## Finding the pressure that gives SrBi2O6 (P-31m) a wanted volume per atom

I ask at which pressure the volume per atom of SrBi2O6 (P-31m) reaches 15.5 Å³, within 0.1 Å³, and answer it with HSE06 calculations in VASP. Only the settings 0, 2.5, 5 and 7.5 GPa are open to calculation.

The run at 0 GPa comes first and gives 16.0 Å³. The value so far is too high. Since pressure lowers the volume per atom, I move to 5 GPa, which gives 15.1 Å³.

From the last two runs, a straight line points to about 2.8 GPa. At 2.5 GPa, the nearest available setting, the result is 15.5 Å³. This is within the tolerance, so I stop here.